Out of 10 crystals that contain strontium, we want one whose band gap comes to 2.96 eV, with a tolerance of 0.10 eV. The band gap is computed with HSE06 in the unnamed plane-wave code, one candidate after another.

We already know the mean atomic mass of all candidates. Here it is:

| candidate | structure | mean atomic mass (u) |
|---|---|---|
| SrF2 | fluorite | 41.87 |
| SrTe | P6_3/mmc | 107.61 |
| Sr2SO | P4/mmm | 55.82 |
| Sr2SeO | P4/mmm | 67.55 |
| SrTe | zinc blende | 107.61 |
| SrO | P6_3/mmc | 51.81 |
| SrO | rock salt | 51.81 |
| SrCl2 | fluorite | 52.84 |
| NaSrI3 | cubic perovskite | 98.26 |
| SrTe | rock salt | 107.61 |

For crystals that contain strontium, earlier results suggest that the mean atomic mass and the band gap move in opposite directions: a higher mean atomic mass mostly means a smaller band gap. The choice of candidate follows this rule.

1. First we calculate SrF2 and get 9.00 eV.
2. Since the result is too high, the next candidate should have a higher mean atomic mass. We take SrTe (P6_3/mmc) (107.61 u) and get 2.91 eV.

This is the one we were looking for, found after two runs.